Which of 9 crystals of space group P3_121 that contain oxygen has a band gap of 5.8 eV, within 0.1 eV? The band gap is calculated for one candidate at a time, with WC in GPAW 26.7.0. Each crystal structure was first relaxed with PBEsol, then used in these calculations.

Known beforehand is the mean atomic mass of each candidate:

| candidate | mean atomic mass (u) |
|---|---|
| InPO4 | 35.0 |
| AlPO4 | 20.3 |
| GaPO4 | 27.4 |
| SiO2 | 20.0 |
| BPO4 | 17.6 |
| HfO2 | 70.2 |
| GeO2 | 34.9 |
| InAsO4 | 42.3 |
| ZrO2 | 41.1 |

We can use a trend here. Earlier results for crystals of space group P3_121 that contain oxygen show that the band gap is mostly smaller where the mean atomic mass is higher. This points to the next candidate. The first candidate is InPO4. Its band gap comes out at 3.1 eV. That is too low. So a crystal with a lower mean atomic mass comes next: BPO4, whose mean atomic mass is 17.6 u. It gives 7.3 eV. The linear estimate is a mean atomic mass of about 23.8 u. Nearest among the rest is AlPO4, with 20.3 u. Its result is 5.7 eV. This is within the tolerance. It is the crystal we were looking for.